### Search over biaxial strain in the (001) plane for a prescribed density of states near the Fermi level of Zr3Ti3In2C2 (P-4m2)

At which biaxial strain in the (001) plane does Zr3Ti3In2C2 (P-4m2) attain a density of states near the Fermi level of 0.62 states/eV per atom, within a tolerance of 0.01 states/eV per atom? Calculations with r2SCAN in VASP are used to answer this. The atomic positions and cell parameters were fixed at the result of a preceding relaxation with PBE. Calculations are available only at the following settings: 0, +0.75, +1.5 and +2.25 %.

At +1.5 %, the starting point, the calculation returns 0.65 states/eV per atom. As the value is too high and its dependence on the setting is not yet known, the next run is made at +2.25 %, with the result 0.68 states/eV per atom.

A straight line through the last two runs reaches the target at about +0.75 %. The nearest available setting is +0.75 %, which gives 0.62 states/eV per atom. With 0.62 states/eV per atom at +0.75 %, the target is reached, and no further runs are required.